### Finding a crystal with a chosen density among crystals that contain iridium

We have 16 crystals that contain iridium and want one whose density is 6.03 g/cm³, give or take 0.60 g/cm³. We calculate the density for one candidate after another with PBE in VASP. Here is the mean atomic mass for all the candidates, known before we begin:

\begin{tabular}{lr}
\hline
candidate & mean atomic mass (u) \\
\hline
LiIrP4 (I4\_1/amd) & 53.8 \\
Ir2C3 (R-3c) & 84.1 \\
Ir5Ru (P-3m1) & 177.0 \\
BeIr (rock salt) & 100.6 \\
Rb2Ir (P4/mmm) & 121.1 \\
Ir2Ru3 (P-6m2) & 137.5 \\
PdIr3B (P6/mmm) & 138.8 \\
Ir2Ru (CdI2 type) & 161.8 \\
GaIr3 (Cmmm) & 161.6 \\
NaIrF3 (Cmcm) & 54.4 \\
CsIr3 (Cu3Au type) & 177.4 \\
IrSi2Ge2 (I4/mmm) & 78.7 \\
Pt2Ir (P6/mmm) & 194.1 \\
Pt2IrSi4 (P-6m2) & 99.2 \\
MnIrB3 (cubic perovskite) & 55.9 \\
IrC (P4/nmm) & 102.1 \\
\hline
\end{tabular}

For crystals that contain iridium, earlier results tell us something useful: when the mean atomic mass is higher, the density is mostly higher too. So we let the mean atomic mass steer the search.

We try Ir2C3 first and find 12.50 g/cm³. That lands too high. We choose LiIrP4, which has a lower mean atomic mass of 53.8 u, and get 5.66 g/cm³. This crystal meets 6.03 g/cm³, and we need to look no further.